# A target volume per atom among crystals of space group Pbca

Which crystal, of 8 crystals of space group Pbca, reaches a volume per atom of 12.31 Å³, within 0.70 Å³? Candidates are calculated singly with PET-OMat-S in UPET.

For every candidate the mean atomic mass is known in advance:

| candidate | mean atomic mass (u) |
|---|---|
| ZnBi | 137.18 |
| SnO2 | 50.24 |
| TiO2 | 26.62 |
| ZnAs | 70.15 |
| SiO2 | 20.03 |
| ZnSn | 92.04 |
| MgSb | 73.03 |
| HfO2 | 70.16 |

Among crystals of space group Pbca, a higher mean atomic mass has mostly gone with a larger volume per atom in earlier results. The choice follows this trend. Starting with ZnSn gives 24.06 Å³. Too high. Next comes TiO2, with a lower mean atomic mass of 26.62 u. Result: 11.03 Å³. The last result is too low. A higher mean atomic mass points to SnO2 (50.24 u), which gives 13.19 Å³. The search stops here. Judging by the results and the rule that guided the search, a crystal with 12.31 Å³ should have a mean atomic mass from 26.62 u to 50.24 u. No candidate still untried has a mean atomic mass in that window. The closest was SnO2, with 13.19 Å³.